For W2Mo2Se3S5 (Cm), we want the shear strain between [001] and [010] at which its mean nearest-neighbour distance equals 2.4180 Å within 0.0010 Å. Runs with PBE+D3(BJ) in VASP 6.6.1 settle this. Only the settings 0, +2.25, +4.5 and +6.75 % were available for the calculations.

At +4.5 %, the first calculation gives 2.4215 Å. That is too high, and one run does not tell us which way to go, so a second run follows at +6.75 %. It gives 2.4141 Å. The search ends without a match. The target of 2.4180 Å falls between the results for the neighbouring settings +4.5 % and +6.75 %, but both miss it by more than the tolerance. Of the two, +4.5 % comes closest with 2.4215 Å, and a straight line between them meets the target at about +5.6 %.